The aim is to find the strain along [100] under uniaxial stress at which the uniaxial stress of Se3Cl2 (P2_1/c) reaches -0.6 GPa, within 0.1 GPa. Calculations with PBE+D3(BJ) in Quantum ESPRESSO answer this. The search is restricted to -2.4, -1.2, +1.2 and +2.4 %, since runs are possible at these settings alone.

At +2.4 %, the result is 0.4 GPa.

The last result was too high. The correction follows from the fact that more stretching needs more tensile stress. The next run was made at +1.2 %. This gave 0.2 GPa.

The last two runs suggest, by a linear estimate, a setting of about -3.6 %. The closest available one is -2.4 %. It gives -0.6 GPa.

This result lies within the tolerance, so the search ends here.